Using PBEsol in VASP, we vary the strain along [110] under uniaxial stress for ZrHfN2F2 (P-4m2) until its minimum optical phonon frequency comes to 95.1 cm⁻¹, within 1.0 cm⁻¹. Runs are possible only at the following settings: 0, +1, +2 and +3 %.

At +3 %, the first result is 87.8 cm⁻¹. An extreme setting was used first, and the result was too low. The remaining candidates all lie on one side of it. Next is +2 %, with a result of 95.8 cm⁻¹. That is within the tolerance, which ends the search after two runs.